Among 15 crystals that contain aluminium, an effective electron mass of 0.237 mₑ, within 0.020 mₑ, is sought. Each candidate is calculated in turn with vdW-DF-cx in SIESTA. Geometries come from a prior relaxation with PBEsol. The band gap of each candidate, known from earlier calculations, is listed below.

| candidate | band gap (eV) |
|---|---|
| LaAlSi2O7 (C2) | 4.66 |
| Al2Se3 (Cc) | 1.98 |
| Al2Ga2SbAs3 (Pm) | 0.70 |
| InAlN2 (P3m1) | 1.09 |
| Sc2Al2InN5 (R3m) | 1.23 |
| AlGaIn2O6 (R3) | 2.13 |
| Al2SiSnO6 (R3) | 2.09 |
| Al2GaInSe6 (Cm) | 0.52 |
| Sc4AlInN6 (Cm) | 0.80 |
| AlIn4As3P2 (I-4m2) | 0.50 |
| ScAl4Ga2InO12 (Pm) | 2.88 |
| AlInCu2O4 (C2/m) | 0.95 |
| AlGa2In3P6 (P31m) | 1.08 |
| AlIn4P5 (R3m) | 1.07 |
| ScZnAlO4 (R3m) | 3.40 |

For crystals that contain aluminium, earlier results link a larger band gap to a larger effective electron mass in most cases. The choice follows this rule.

The first candidate is Al2Ga2SbAs3, with an effective electron mass of 0.080 mₑ. The value lies below the target, so Al2Se3 is chosen for its larger band gap, 1.98 eV. It yields 0.196 mₑ. Following a linear estimate, the target should lie at a band gap of about 2.43 eV. No remaining crystal is closer to this than AlGaIn2O6, at 2.13 eV. Its result is 0.228 mₑ. This is within the tolerance, and the search stops at this crystal after three runs.